Locating a desired minimum direct gap among crystals of four elements

Among 11 crystals of four elements, one with a minimum direct gap of 2.48 eV, within 0.10 eV, was sought by calculating candidates in sequence with GPAW 26.7.0 and PBE.

For each candidate, the mean nearest-neighbour distance was already available from earlier calculations. These values are as follows.

| candidate | mean nearest-neighbour distance (Å) |
|---|---|
| YScB2O6 (R-3) | 1.553 |
| MgCdHg2Te4 (Pmm2) | 2.842 |
| YAl2GaN4 (Cm) | 1.958 |
| Sr2ZnMoO6 (Fm-3m) | 2.119 |
| Cs3KAg2As2 (Pm) | 3.127 |
| ScNbPb2O6 (Amm2) | 2.035 |
| Ge6Te3Se2S (C2/m) | 2.833 |
| BaTaSbO6 (F-43m) | 2.095 |
| Ba3Nb2CdO9 (P-3m1) | 2.187 |
| Na3Li2Ag3Se4 (Cm) | 2.681 |
| Al3GaSb2As2 (Fmm2) | 2.558 |

Earlier results for crystals of four elements show that those with a larger mean nearest-neighbour distance mostly have a smaller minimum direct gap, and I used this to guide the choice.

1. A first calculation for Al3GaSb2As2 gave 0.53 eV.
2. This is too low, so I turned to a crystal with a smaller mean nearest-neighbour distance: ScNbPb2O6, whose mean nearest-neighbour distance is 2.035 Å. It gave 2.88 eV.
3. A straight line through the last two results put the target at a mean nearest-neighbour distance of about 2.124 Å. Of the remaining candidates, Sr2ZnMoO6 came nearest (2.119 Å) and gave 2.28 eV.
4. As the result was below the target, the next candidate needed a smaller mean nearest-neighbour distance. BaTaSbO6, with 2.095 Å, gave 2.41 eV.

That places the crystal within the tolerance, and the search among the candidates ended there.